### Setting pressure to reach a chosen change in volume per atom in Ru (hcp)

For Ru (hcp), the question is which pressure yields a change in volume per atom of -0.837 %, within 0.040 %. The answer is sought through EAM calculations performed with LAMMPS 22 Jul 2025. Only the settings 2, 4, 6 and 8 GPa are accessible to the calculations.

At 8 GPa, the initial calculation yields -1.265 %.

An extreme setting was used for the first run, and the resulting value fell short of the target. The remaining settings all lie on one side of it. Of these, 6 GPa came next and gave -1.057 %.

A straight line through the last two runs reaches the target at about 3.9 GPa. The nearest available setting, 4 GPa, gives -0.810 %.

This meets the target within the tolerance. The search concludes after three runs.

The table below lists all runs described above, in the order in which they were carried out.

| pressure (GPa) | change in volume (%) |
|---|---|
| 8 | -1.265 |
| 6 | -1.057 |
| 4 | -0.810 |